### Search for the pressure that gives SnSiO4 (Pmma) the wanted lattice parameter a

Using LAMMPS 22 Jul 2025 with rigid-ion Morse, a series of runs for SnSiO4 (Pmma) was made to locate the pressure that gives a lattice parameter a of 5.54 Å to within 0.01 Å. Only the settings 0, 1.5, 3, 4.5 and 6 GPa were accessible in the calculations.

The first run, at 6 GPa, gives 5.43 Å.

Because pressure usually shortens the lattice parameters, a result that is too low points to 3 GPa as the next setting. That run gives 5.50 Å.

The linear estimate based on the last two runs is about 1.3 GPa. Running at the nearest available setting, 1.5 GPa, yields 5.54 Å.

The result meets the target of 5.54 Å within the tolerance, which ends the search.